**MgS (rock salt): adjusting biaxial strain in the (001) plane to reach a required c-axis lattice thermal conductivity at 300 K**

Problem: determine the biaxial strain in the (001) plane that gives MgS (rock salt) a c-axis lattice thermal conductivity at 300 K of 13.8 W/(m K) ± 0.2 W/(m K). Method: PET-OMAD-S, as run in UPET. The admissible settings are -3, -1.5, +1.5 and +3 %, and no values between them are computed.

Starting at -3 %, the calculation gives 17.7 W/(m K). An extreme setting was used first, and the value it produced is above the target. Because no setting lies further out, the search proceeds inward to -1.5 %, which gives 17.4 W/(m K). Since the last step did not go far enough, the search proceeds to +1.5 %, where the result is 15.9 W/(m K). The last step went in the right direction but not far enough. The next run is at +3 %, further on, and gives 13.8 W/(m K). The target is reached within the tolerance after four runs, and the search ends here.